Question: which of these 12 crystals of space group Cm reaches a minimum direct gap of 1.8 eV, within 0.1 eV? I answer it by calculating candidates one by one with HSE06@PBE in GPAW 26.7.0. The geometries come from a prior relaxation with PBEsol.

The mean atomic mass of each candidate is already known and listed below.

```
candidate   mean atomic mass (u)
Al3InSbAs3                  67.8
ZnAl4CdO8                   29.6
Al6SbAs3P2                  47.5
LaAs3O8                     41.0
AlGa5As6                    68.8
CaZn3O4                     37.5
In6AsP5                     76.6
Al4GaP5                     33.3
BiSbTe2Se                  133.0
MgCd2Te2Se                  97.2
AlGa2In2P5                  55.1
Na3AgH4O4                   20.4
```

Among crystals of space group Cm, a higher mean atomic mass has mostly gone with a smaller minimum direct gap in earlier results, and this guides my choice.

My first choice is BiSbTe2Se, which gives 0.2 eV. The value is too low, so the next candidate is MgCd2Te2Se, with a lower mean atomic mass of 97.2 u. It yields 1.8 eV. This crystal meets the requirement, and the search ends.